Which of 10 crystals of space group R-3m has a transverse speed of sound of 3.35 km/s, within 0.07 km/s? The transverse speed of sound is calculated with MACE-MPA-0 in MACE, one candidate at a time. Known values of the mean nearest-neighbour distance, from earlier calculations:

```
candidate   mean nearest-neighbour distance (Å)
Zr2Co3Ni                                 2.5789
Nb2NiRuSi2                               2.4708
Zr2V3Ni                                  2.6900
ZnCoTe2                                  2.6899
Zr4MoN5                                  2.2731
Co2RhRu                                  2.6020
AgW3                                     2.6750
CaLaPO                                   2.5026
LiTiO2                                   2.0900
BaMgS2                                   2.8529
```

Earlier results for crystals of space group R-3m show that those with a larger mean nearest-neighbour distance mostly have a lower transverse speed of sound. This guides the choice of candidate.

First: LiTiO2. Result: 3.81 km/s. Above the target. Zr4MoN5 has a larger mean nearest-neighbour distance, 2.2731 Å, and gives 3.69 km/s. By a straight line through the two latest results, the target lies near a mean nearest-neighbour distance of 2.7919 Å. BaMgS2, at 2.8529 Å, is nearest and gives 2.34 km/s. A straight line through the last two results puts the target at a mean nearest-neighbour distance of about 2.4191 Å. Nb2NiRuSi2 comes nearest among those left, at 2.4708 Å, and gives 2.43 km/s. After four runs, no match has been found. The results and the guiding rule place the mean nearest-neighbour distance of the wanted crystal between 2.2731 Å and 2.4708 Å, but no untried candidate lies in that interval. The nearest value came from Zr4MoN5: 3.69 km/s.